Among 14 crystals that contain indium, we look for a band gap of 0.50 eV within 0.07 eV, running LAK calculations in VASP for one candidate at a time. All structures have already been relaxed with PBE, and we use them as they are.

The following table gives the known mean atomic mass for each candidate.

```
candidate,structure,mean atomic mass (u)
La2InAgAu4,R-3m,161.05
Ga2In3As3N2,Cm,73.67
Sc2Ga2InN5,R-3m,41.42
AlGaInP3,P3m1,50.74
GaInSbAs,P3m1,95.31
GaInAsN,R3m,68.37
AlGaIn2S6,R3,51.87
AlIn2N3,P-3m1,49.77
AlInB2N4,R3m,27.43
InN,rock salt,64.41
Al3In3Co2Au2,Pm,93.72
In4Bi3Sb,I4mm,151.00
Y2GaIn2As,Amm2,92.02
Sc4InN5,R3m,36.47
```

Among crystals that contain indium, a higher mean atomic mass mostly goes with a smaller band gap, according to earlier results. The search uses this to pick candidates.

The search begins with Sc4InN5. Its band gap is 2.44 eV.

Too high. We therefore turn to GaInSbAs, whose mean atomic mass is higher at 95.31 u, and obtain 0.27 eV.

The linear estimate through the last two points is a mean atomic mass of 89.07 u. The nearest candidate still open is Y2GaIn2As, with 92.02 u. The result is 0.00 eV.

Against the rule of thumb, Y2GaIn2As takes us further from the target. The mean atomic mass is clearly not all that counts, and we go on. We are below the target and move to a lower mean atomic mass: GaInAsN, at 68.37 u, yields 0.00 eV.

Too low. We therefore turn to AlIn2N3, whose mean atomic mass is lower at 49.77 u, and obtain 1.70 eV.

A linear estimate from the last two results suggests a mean atomic mass of roughly 62.90 u. The closest remaining candidate is InN, with 64.41 u, whose calculation yielded 0.52 eV.

The result identifies this crystal as the one sought, which completes the search.